Among 14 crystals of space group P6_3mc, the target is an effective hole mass of 0.62 mₑ to within 0.05 mₑ. Calculations use r2SCAN in VASP and treat one candidate at a time. Earlier calculations already provide the band gap for each candidate. These values are:

| candidate | band gap (eV) |
|---|---|
| AlGaInN3 | 1.320 |
| CsSnP | 0.825 |
| MgPbSe2 | 1.531 |
| NbInC2 | 0.606 |
| ZnS | 2.757 |
| AlGa2N3 | 2.967 |
| CaAlBiO | 1.219 |
| ZnHg3S4 | 0.411 |
| Li6ZnS4 | 3.512 |
| NaTlO | 1.353 |
| K2NaSb | 0.747 |
| Ba3GaPO7 | 3.682 |
| Cd4HgSe5 | 0.532 |
| K6ZnSe4 | 2.112 |

The search draws on a trend seen earlier for crystals of space group P6_3mc: a larger band gap mostly comes with a larger effective hole mass. First, ZnHg3S4 is calculated. Its effective hole mass is 0.16 mₑ. To bring the value up, NaTlO is chosen for its larger band gap of 1.353 eV. It yields 1.67 mₑ. A straight line through the last two results puts the target at a band gap of about 0.698 eV. Of the remaining crystals, K2NaSb comes nearest (0.747 eV) and gives 1.09 mₑ. Above target, so the search moves to Cd4HgSe5, with a smaller band gap (0.532 eV), and obtains 0.28 mₑ. The last two results, on a straight line, place the target near a band gap of 0.622 eV. We take NbInC2, the closest of the rest at 0.606 eV, and obtain 0.64 mₑ. This value matches the target of 0.62 mₑ within the tolerance, so the search ends with this crystal.